Selecting among point defects in crystals that contain silicon by their substitution energy

Our target is a substitution energy of 5.706 eV, within 0.100 eV, among 12 point defects in crystals that contain silicon. Candidates are calculated one at a time with PBEsol in VASP.

The following table collects the change in volume per atom for each candidate, as obtained in earlier calculations.

```
candidate,crystal structure,defect,change in volume (%)
NbSi2,P6_422,"Zr-doped, cell of 27 atoms",1.3
NiPdSi,P-62m,"Ge-doped, cell of 27 atoms",0.9
SnSiO4,Cmmm,"Cl-doped, cell of 24 atoms",10.0
Si3C,P3m1,"As-doped, cell of 36 atoms",0.4
Mg2SiSnN4,C2,"Ge-doped, cell of 32 atoms",1.3
Si6GeSn,P-42m,"In-doped, cell of 32 atoms",-0.1
BaSi2,Pnma,"Be-doped, cell of 24 atoms",-1.0
Y2Si2O7,C2/m,"Ga-doped, cell of 33 atoms",2.4
Si3Sn,P-4m2,"Ga-doped, cell of 32 atoms",-1.5
NbSiC2,P3m1,"Sb-doped, cell of 32 atoms",1.0
SiGe,zinc blende,"Ga-doped, cell of 32 atoms",0.3
RuSi,CsCl type,"In-doped, cell of 32 atoms",1.8
```

Earlier results for point defects in crystals that contain silicon show that those with a larger change in volume per atom mostly have a higher substitution energy, and we use this to guide the choice among them.

The search starts with Be-doped BaSi2, which gives 1.943 eV. To bring the result up, we pick a crystal with a larger change in volume per atom, namely Ga-doped Y2Si2O7 (2.4 %), and obtain 5.768 eV. This meets the target of 5.706 eV within the tolerance, so the search ends with this crystal.